Which of the crystals of space group Amm2 has the minimum direct gap we want?

We search 13 crystals of space group Amm2 for one with a minimum direct gap of 2.77 eV, allowing 0.20 eV either way. Each candidate is calculated on its own, with HSE06@PBE in GPAW. Before these calculations, the crystal structures had been relaxed with a different method, PBEsol. The mean atomic mass is already known for every candidate. Here it is:

```
candidate	mean atomic mass (u)
ZrHf3Se8	104.87
TaPb2PO6	72.23
Mg3CdS4	39.20
K2TaNbO6	44.80
BaSrHf2O6	67.79
BaSn2PbO6	67.79
SrHfO3	62.82
Mg4H7F	10.27
NaLi2O3	14.14
Al3InAs4	61.93
Mg3CdSe4	62.65
Mg3CdTe4	86.97
ZrSnPb2O6	72.03
```

We can use a trend seen in earlier results for crystals of space group Amm2. Those with a higher mean atomic mass mostly have a smaller minimum direct gap, which tells us where to look.

1. The first candidate is SrHfO3, which gives 5.89 eV.
2. That is too high, so next we try a crystal with a higher mean atomic mass: ZrHf3Se8, whose mean atomic mass is 104.87 u. It gives 1.09 eV.
3. A linear estimate based on the last two results points to a mean atomic mass of about 90.15 u. We pick Mg3CdTe4, whose mean atomic mass of 86.97 u is nearest among the remaining crystals, and get 2.56 eV.
4. That is too low, so next we try a crystal with a lower mean atomic mass: TaPb2PO6, whose mean atomic mass is 72.23 u. It gives 2.80 eV.

That is the crystal we wanted. The search ends here.